The aim was a lattice parameter a of 6.4930 Å for HgTe (zinc blende), to within 0.0010 Å, by adjusting the share of Hg replaced by Cd. The calculations used PBEsol in VASP. Calculations can only be run at the following settings: 0, 25, 50, 75 and 100 %.

At 50 %, the calculation gives 6.5067 Å. Because the result is too high and the trend is not yet known, I ran a second calculation at 100 %. The result was 6.4925 Å.

That is close enough to the target of 6.4930 Å, and the search concludes after two runs. By interpolating the calculated results, the setting for exactly 6.4930 Å comes out at approximately 98.2 %.